# Searching crystals of two elements for a crystal with a wanted volume per atom

We search 9 crystals of two elements for one with a volume per atom of 14.73 Å³ (to within 0.30 Å³), calculating candidates one by one with HSE06 in the unnamed code.

The mean atomic mass is already known for each candidate and is listed below.

| candidate | structure | mean atomic mass (u) |
|---|---|---|
| ZrO2 | rutile | 41.07 |
| InSn | NiAs type | 116.76 |
| Ga7In | I4/mmm | 75.36 |
| ZnAu | P4/nmm | 131.18 |
| Al2Ge3 | Fmmm | 54.37 |
| Al2Co | antifluorite | 37.63 |
| GaN | wurtzite | 41.87 |
| Pt3Rh | Cu3Au type | 172.04 |
| MnGa4 | Im-3m | 66.77 |

Since earlier results for crystals of two elements mostly pair a higher mean atomic mass with a larger volume per atom, we choose candidates accordingly.

Starting with Ga7In, we obtain a volume per atom of 19.62 Å³.

To bring the value down, the search moves to a lower mean atomic mass and takes Al2Co (37.63 u), which gives 14.56 Å³.

This is the crystal we were after, which completes the search.